Choice of biaxial strain in the (001) plane for a set maximum zone-centre phonon frequency without LO shift of MgZn3O4 (Pmm2)

The question is at which biaxial strain in the (001) plane the maximum zone-centre phonon frequency without LO shift of MgZn3O4 (Pmm2) reaches 563.1 cm⁻¹, within 1.0 cm⁻¹. Calculations with PBEsol in VASP 6.6.1 answer it. Each run must use one of the settings -3, -2, -1 and 0 %.

The first run, at -1 %, gives 556.1 cm⁻¹. The result is too low. A second point is needed to find the direction. At 0 % the value is 551.9 cm⁻¹. A linear estimate from the last two runs puts the target near -2.7 %. The run is made at -3 %, the closest setting. The result is 567.3 cm⁻¹. A straight line through the last two runs reaches the target at about -2.2 %. The nearest available setting is -2 %. It gives 560.4 cm⁻¹. The settings -3 % and -2 % are neighbours among those available. The target of 563.1 cm⁻¹ lies between their results. Neither result is within the tolerance. The closer of the two is -2 %, with 560.4 cm⁻¹. A straight line between the two results reaches the target at about -2.4 %.